**The density of SnSiO4 (C2) as a function of biaxial strain in the (100) plane**

This section reports on a search for the biaxial strain in the (100) plane at which SnSiO4 (C2) attains a density of 3.25 g/cm³, with a tolerance of 0.01 g/cm³. All runs use PBE in VASP. Only the settings -1.5, 0, +1.5 and +3 % are open to calculation in the present work.

The initial run was made at +3 % and produced 3.03 g/cm³. It is established that stretching a crystal usually lowers its density. Given that the value so far is too low, the next setting to examine is +1.5 %, and its result is 3.10 g/cm³. A linear estimate from the last two results places the target at about -1.7 %. The run was made at -1.5 %, the closest setting available, and yielded 3.24 g/cm³. The tolerance is met, and the search is accordingly closed.

All of the runs discussed in this section are collected below in chronological order.

```
strain (%),density (g/cm³)
3,3.03
1.5,3.10
-1.5,3.24
```